At which strain along [100] under uniaxial stress does the mean nearest-neighbour distance of InAlSb2 (P-4m2) reach 2.7137 Å, within 0.0004 Å? PBEsol calculations in VASP 6.6.1 answer this. Calculations are available only at the following settings: -1, -0.5, 0, +0.5 and +1 %.

The search begins at 0 %, with a result of 2.7165 Å.

It is known that stretching a crystal usually moves its atoms apart. As the value is too high, the search moves to −0.5 % and obtains 2.7136 Å.

With this value inside the tolerance, the search is complete after two runs.